I wanted to find which of 12 crystals that contain gallium has a mean nearest-neighbour distance of 1.91 Å, within 0.03 Å, calculating the mean nearest-neighbour distance for one candidate at a time with LDA in GPAW 26.7.0.

Known mean atomic mass of the candidates:

| candidate | mean atomic mass (u) |
|---|---|
| Al2GaP3 (I-4m2) | 36.1 |
| GaSbP2 (P-4m2) | 63.4 |
| AlGaSbN (P3m1) | 58.1 |
| AlGa2As3 (P3m1) | 65.2 |
| Ga2AsBr (Pmn2_1) | 73.6 |
| GaBAsN (P-6m2) | 42.4 |
| GaIn2SbAs2 (I-4m2) | 95.2 |
| GaTlCu2S4 (I-42m) | 66.2 |
| Al2GaP3 (P3m1) | 36.1 |
| GaAlN2 (P3m1) | 31.2 |
| GaN (NiAs type) | 41.9 |
| AlGaIn2Sb4 (I-42m) | 101.7 |

I guide the choice by a trend seen in earlier results for crystals that contain gallium: those with a higher mean atomic mass mostly have a larger mean nearest-neighbour distance.

My first calculation was for GaTlCu2S4. It gave 2.29 Å. To bring the value down, I picked GaAlN2, with a lower mean atomic mass (31.2 u), and got 1.90 Å. With this result inside the tolerance, I have found the crystal, after two runs.